**Screening films that contain nitrogen for a target minimum direct gap**

This search aims to find which of 10 films that contain nitrogen reaches a minimum direct gap of 2.702 eV, to within 0.100 eV. The calculations use PBEsol in VASP 6.6.1, one crystal after another. What earlier calculations tell us about the mean nearest-neighbour distance of the candidates is summarised in this table.

```
candidate          crystal structure                     film  mean nearest-neighbour distance (Å)
YN(001)                    rock salt                    7.3 Å                                2.350
Sc2Al4Ga3N9(010)                   –  14 Å, Sc at the surface                                1.916
GaBN2(11-20)                    P3m1                    7.2 Å                                1.603
Al4PN3(11-20)                   P3m1                    4.9 Å                                1.897
Al2GaN3(100)                  Cmc2_1                    9.4 Å                                1.853
K4SeC4S3N4(010)                    –  13 Å, Se at the surface                                1.722
Y2Sc4Ga3N9(10-10)                  –    8 Å, Y at the surface                                2.021
Li2CN2(100)                   I4/mmm                    7.3 Å                                1.540
GaInSbN(11-20)                   R3m                    3.9 Å                                2.094
LiMgN(101)                  P4_2/mmc                    8.6 Å                                2.083
```

In earlier calculations on films that contain nitrogen, a larger mean nearest-neighbour distance has mostly been accompanied by a smaller minimum direct gap, which gives the search a sensible direction.

The search starts with Sc2Al4Ga3N9(010), which gives 1.541 eV. Being too low, the result points towards a smaller mean nearest-neighbour distance, so K4SeC4S3N4(010) is tried next. Its mean nearest-neighbour distance is 1.722 Å, and it yields 3.958 eV. A linear estimate places the target at a mean nearest-neighbour distance of around 1.823 Å, so the next candidate is Al2GaN3(100), whose mean nearest-neighbour distance is 1.853 Å. It gives 2.648 eV. With that, the target of 2.702 eV is met within the tolerance, and the search has found its crystal after three runs.